At which share of Ga replaced by In does GaAlN2 (P3m1) reach a band gap of 2.729 eV, within 0.100 eV? We determine this by PBEsol calculations with Quantum ESPRESSO. Keep in mind that calculations are possible at 0, 25, 50, 75 and 100 % and at no other settings.

At 25 %, the first calculation gives 1.832 eV. Too low. To learn the direction, we make a second run at 50 %, which yields 1.445 eV. Wrong direction. A run on the other side, at 0 %, gives 2.727 eV. Since this value is within the tolerance, we stop here, after three runs.